At which biaxial strain in the (0001) plane the volume per atom of La2O3 (P-3m1) reaches 15.719 Å³, within 0.010 Å³, is determined below by a series of PBEsol calculations in GPAW 26.7.0. The available runs are restricted to the settings -2.4, -1.6, -0.8 and 0 %.

The first run, at 0 %, gives 16.006 Å³.

It is known that stretching a crystal usually gives it more volume. With the present value too high, the appropriate next setting is -0.8 %, and it gives 15.914 Å³.

The last two results, joined by a straight line, reach the target at roughly -2.50 %. At -2.4 %, the nearest available setting, the result is 15.721 Å³.

The result agrees with the target of 15.719 Å³ within the tolerance, so no further run is needed.